### Matching a target substitution energy within a set of point defects in crystals that contain aluminium

For 14 point defects in crystals that contain aluminium, the substitution energy is computed candidate by candidate with PBE in VASP 6.6.1 until one reaches 2.92 eV within 0.10 eV.

From earlier calculations, the candidates have the following distances to the site's neighbours:

```
candidate	crystal structure	defect	mean distance to neighbours (Å)
TiAl	P-3m1	V-doped, cell of 36 atoms	2.8531
AlCuRu	half-Heusler	Sn-doped, cell of 24 atoms	2.5332
Al2SiO5	Pnma	Cr-doped, cell of 32 atoms	1.7707
AlInO3	Cm	Zr-doped, cell of 30 atoms	2.1534
Al3Ir	P6_3/mmc	Mo-doped, cell of 48 atoms	2.7622
Al4SbAsP2	R3m	Te-doped, cell of 32 atoms	2.7073
CaAl2InAs	P3m1	Pb-doped, cell of 30 atoms	2.9337
AlAgTe2	R3m	Pb-doped, cell of 28 atoms	3.1559
ScAlGa2O6	R3	Zn-doped, cell of 40 atoms	2.0943
AlIn2AsP2	P3m1	Zn-doped, +1.5% biaxial strain in the (0001) plane, cell of 24 atoms	2.4972
YScAl4N6	Cm	S-doped, cell of 36 atoms	2.3338
Zr2AlN	P6_3/mmc	In-doped, cell of 32 atoms	3.1505
ZnAl4Pd	I222	In-doped, −1.2% biaxial strain in the (100) plane, cell of 24 atoms	2.7506
YAlInN3	P3m1	Si-doped, cell of 24 atoms	2.6337
```

For point defects in crystals that contain aluminium, a lower substitution energy is mostly found together with a larger distance to the site's neighbours, according to earlier results. Candidates are chosen accordingly.

The first candidate, Te-doped Al4SbAsP2, gives a substitution energy of 0.06 eV.

The result is too low. Next is a crystal with a smaller distance to the site's neighbours: Zn-doped ScAlGa2O6, with 2.0943 Å. It gives 2.90 eV.

The target of 2.92 eV is met by Zn-doped ScAlGa2O6, with 2.90 eV, after two runs in total.